At which biaxial strain in the plane normal to [001] does the shortest interatomic distance of Sn (I4_1/amd) reach 2.999 Å, within 0.008 Å? To answer this I ran calculations with r2SCAN in the unnamed code. Please keep in mind that the runs are restricted to -4.86, -1.82, -0.69, 0, +0.64 and +1.04 %.

The first run, at 0 %, gave 3.050 Å.

With the result too high, I relied on the fact that stretching a crystal usually moves its atoms apart. That points towards −0.69 %, which gave 3.031 Å.

Drawing a straight line through the last two results, one arrives at about −1.85 %. The closest setting available is −1.82 %, and it gave 3.001 Å.

With this result the target is met within the tolerance, after three runs.